Target: longitudinal speed of sound of 4.6 km/s, tolerance 0.2 km/s. Candidates: 12 crystals of four elements. Method: PET-OMAD-S. Program: UPET 0.3.1. Calculations are made one candidate at a time.

Values of volume per atom for all candidates are available from earlier calculations and are given in the table.

```
candidate   structure  volume per atom (Å³)
In6SbAs2P3      P-4m2                27.735
ScZrGa2Ge2       Amm2                17.369
MgCdTeSe       P4/mmm                24.091
Ga3InTl2P6      P-4m2                23.150
Sc3AlGaN5          Cm                10.289
Hg4TeSe2S        P3m1                29.304
Al2InAs2P        P3m1                23.704
HfTiSi4N8          Pm                11.815
Ba2CaBiN       P4/mmm                29.931
Na2InAgP2       P-4m2                21.017
ScAl2InN4         R3m                10.078
In3BAs2P2         R3m                23.107
```

Selection rule, valid for crystals of four elements: a larger volume per atom mostly indicates a lower longitudinal speed of sound, according to earlier results.

For Sc3AlGaN5, the first crystal calculated, the longitudinal speed of sound comes out as 9.0 km/s. Above target. Selecting a larger volume per atom: In6SbAs2P3, volume per atom 27.735 Å³, result 4.1 km/s. From a linear estimate, the target corresponds to a volume per atom near 25.955 Å³. MgCdTeSe, with 24.091 Å³, is the nearest remaining choice and gives 4.1 km/s. The value is too low. In3BAs2P2, with its smaller volume per atom of 23.107 Å³, is calculated next and yields 4.5 km/s. The result agrees with the target of 4.6 km/s within the tolerance. This crystal is therefore the one sought, found after four runs.